A minimum direct gap of 1.85 eV, to within 0.07 eV, is the aim of a search among 11 crystals of three elements. Candidates are calculated one at a time with B3PW91 in PySCF. The geometries were taken from an earlier relaxation with PBE. For every candidate, the mean atomic mass is already available, as listed below.

```
candidate     structure  mean atomic mass (u)
GeSiC2             P3m1                    31
Sc2GeS4           I-4m2                    42
Al2AsP            P-4m2                    40
Sc2GeTe4          I-4m2                    96
AlInP2            P-4m2                    51
Si6SnC            P-42m                    37
Al2SbP            P-4m2                    52
Ga2AsP            P-4m2                    61
LiZnN      half-Heusler                    29
Cd2HgTe3           Imm2                   135
Cd2TeSe           P-4m2                   108
```

Earlier results for crystals of three elements show that a higher mean atomic mass mostly goes with a smaller minimum direct gap. This is used to guide the choice. The search starts with GeSiC2, giving 4.62 eV. Since the target has been exceeded, Cd2HgTe3 is chosen for its higher mean atomic mass of 135 u, and it gives 0.92 eV. With a straight line through the last two results, the target is placed at a mean atomic mass of about 109 u. Of the candidates left, Cd2TeSe is nearest, at 108 u, and the result is 1.39 eV. Too low a value is obtained, so the search moves to a lower mean atomic mass. For Sc2GeTe4, with 96 u, the result is 1.12 eV. With Sc2GeTe4, the search moves away from the target despite the rule of thumb, indicating that the mean atomic mass is not all that counts. Further candidates are considered. As the value is too low, Ga2AsP is calculated next, its mean atomic mass being lower at 61 u. The result is 1.88 eV. The crystal sought is thus found after five runs.